At which pressure does the elastic constant C12 of ScB2 (P6/mmm) reach 67.0 GPa, within 2.0 GPa? This is answered with PET-OMAD-S calculations in UPET. The available settings are limited to 0, 5, 10, 15 and 20 GPa.

The search begins at 0 GPa, with a result of 53.7 GPa. The first run used the setting at one end of the range, and its value came out too low. That leaves only the settings on one side, so 10 GPa is tried next. It gives 66.2 GPa. This is within tolerance. The search ends.